Among 10 crystals of space group Pm that contain nitrogen, we seek a band gap of 1.78 eV, allowing a deviation of 0.09 eV. Calculations with PBE in VASP 6.6.1 proceed one candidate at a time.

For each candidate, the mean nearest-neighbour distance is already known from previous calculations. The table collects these values.

```
candidate   mean nearest-neighbour distance (Å)
Hf2SiGe3N8                                 1.85
V3Sb3N8                                    1.88
AlGaPN                                     2.06
Si3P2N2                                    1.94
ZrSi3Ge2N8                                 1.79
AlIn3AsN3                                  2.11
AlIn5Sb3N3                                 2.29
YAl3N4                                     1.93
ScAl3N4                                    1.92
AlGaInBN4                                  1.79
```

The choice of the next candidate follows a trend seen in earlier results for crystals of space group Pm that contain nitrogen: a larger mean nearest-neighbour distance mostly comes with a smaller band gap. A first calculation, for AlGaPN, returns 0.00 eV. This result is too low, so we turn to a crystal with a smaller mean nearest-neighbour distance: Hf2SiGe3N8, whose mean nearest-neighbour distance is 1.85 Å. It gives 1.83 eV. The result meets the target of 1.78 eV, so this crystal is the one sought.